The aim of this series is to determine at which biaxial strain in the (001) plane the volume per atom of Fe2Co2NiPt (P4mm) reaches 12.326 Å³, within 0.010 Å³. Calculations with MACE-MPA-0 in MACE are used to answer this. Only the settings -2.4, -1.2, 0, +1.2 and +2.4 % are open to calculation in the present work.

The initial run was made at 0 % and produced 12.252 Å³. Because stretching a crystal usually gives it more volume, a value that is too low indicates which side of the range to pursue. The run at +1.2 % was chosen on that basis and yields 12.325 Å³. The search is therefore complete, having required two runs in total.